Among 10 crystals of space group Cc, the workflow searches for one with a band gap of 1.74 eV within 0.10 eV. The band gap is obtained from PBEsol calculations in SIESTA 5.4.2, one candidate at a time. The crystal structures used here were relaxed beforehand with PBE. The mean atomic mass of each candidate is already known and is listed below.

```
candidate      mean atomic mass (u)
Al2GaInSb2As2                  79.0
Na3WN3                         42.1
Cs5KZnSe4                      98.6
Ga2S3                          47.1
AlIn2As3                       80.2
SnSiO4                         35.1
Ga3P2N                         47.5
Si2GeN4                        26.4
Ga3As2P                        65.0
Ge2SiN4                        32.8
```

For crystals of space group Cc, earlier results indicate that the band gap is mostly smaller where the mean atomic mass is higher. The search uses this to decide which candidate to try.

The first crystal to be calculated is SnSiO4, and the result is 3.00 eV.

Because the value is too high, the search turns to Al2GaInSb2As2, which has a higher mean atomic mass (79.0 u). The calculation gives 0.18 eV.

From the last two points, a straight line predicts a mean atomic mass of roughly 54.7 u. The nearest remaining crystal is Ga3P2N, with 47.5 u. It yields 0.89 eV.

Since the value is too low, a candidate with a lower mean atomic mass is chosen next. This is Na3WN3, whose mean atomic mass is 42.1 u, and its result is 1.69 eV.

The search is complete after four runs, because this crystal matches the target within the tolerance.